## Searching crystals that contain nitrogen for a given minimum direct gap

We have 8 crystals that contain nitrogen, and we want the one whose minimum direct gap comes to 0.653 eV, give or take 0.100 eV. Each candidate gets its own PBEsol calculation in VASP. From earlier calculations, we already know the volume per atom of each candidate:

| candidate | structure | volume per atom (Å³) |
|---|---|---|
| Bi4BrNO4 | C2/m | 17.9 |
| AlNO4 | P3_121 | 9.8 |
| Ca3AsN | Pm-3m | 20.9 |
| Li3TlH8N4 | I-4 | 10.3 |
| Sc2Al2InN5 | I4/mmm | 10.5 |
| AlGaBN3 | P3m1 | 9.3 |
| Al2In2BN5 | I-4m2 | 11.2 |
| Mg2GeSnN4 | Pc | 12.8 |

Earlier results give a useful rule for crystals that contain nitrogen: where the volume per atom is larger, the minimum direct gap is mostly smaller. We let this guide the choice. First up is AlNO4, with a minimum direct gap of 5.671 eV. The result exceeds the target, so a larger volume per atom is needed. Ca3AsN has 20.9 Å³ and gives 0.620 eV. This is the crystal we were looking for, so the search ends here.